Calculations with r2SCAN, run in VASP, are used to find the pressure that brings the density of CoNi4Si10 (I4/m) to 5.24 g/cm³, allowing 0.01 g/cm³ either way. Only certain settings are open to the calculations here, namely 0, 2.5, 5 and 10 GPa.

The opening run is made at 2.5 GPa and returns 5.05 g/cm³. So far the value is too low. Since pressure raises the density, the next setting to try is 5 GPa, which gives 5.12 g/cm³.

Drawing a straight line through the two most recent results puts the target near 9.3 GPa. We run at 10 GPa, the closest setting on offer, and get 5.24 g/cm³. That is within the tolerance, so the search stops here.